Calculations at the PBEsol level in Quantum ESPRESSO are used here to find, one by one, which of 13 crystals that contain niobium has a formation energy of -2.4904 eV/atom, within 0.1000 eV/atom.

From earlier calculations, mean nearest-neighbour distance is already known for each candidate:

| candidate | mean nearest-neighbour distance (Å) |
|---|---|
| NbZn3 (Cu3Au type) | 2.74 |
| NbCrO4 (I4_1md) | 1.93 |
| HfTiNb2C4 (R3m) | 2.21 |
| NbS2 (I4_1/a) | 2.36 |
| SrZr2Nb2Pb2O12 (R-3m) | 2.12 |
| KLi3Nb4O12 (R3) | 1.96 |
| Nb3IrSi4 (Pm) | 2.49 |
| TaNb4P5 (C2/m) | 2.46 |
| Ti3Ta2NbC6 (P2/m) | 2.16 |
| NbV2Pt (Ama2) | 2.50 |
| Nb2AsC (P6_3/mmc) | 2.32 |
| NbSbO4 (Cmmm) | 2.03 |
| TaNbMo2 (Pmmm) | 2.74 |

Earlier results for crystals that contain niobium show that those with a larger mean nearest-neighbour distance mostly have a higher formation energy. This guides the choice among the candidates. A first calculation on TaNb4P5 yields -0.6739 eV/atom. Since the result is above the target, NbCrO4 is chosen next for its smaller mean nearest-neighbour distance of 1.93 Å. Its result is -2.4341 eV/atom. Here the result is within the tolerance around the target -2.4904 eV/atom, so this is the crystal sought.